## How the biaxial strain in the (0001) plane changes the density of Bi2Sb4Te9 (P-3m1)

In this example we search for a value of the biaxial strain in the (0001) plane. At that value, the density of Bi2Sb4Te9 (P-3m1) should be 7.207 g/cm³, give or take 0.020 g/cm³. We use PBE+D3(BJ) in GPAW for every run. Keep in mind that only a few settings are available. They are -4.5, -3, -1.5 and 0 %.

Our starting point is 0 %. There the calculation gives 7.114 g/cm³.
The current value is too low. Here the physics helps, since stretching a crystal usually lowers its density. The next setting is therefore -1.5 %. It gives 7.211 g/cm³.
This value lies within the tolerance. The search ends after two runs.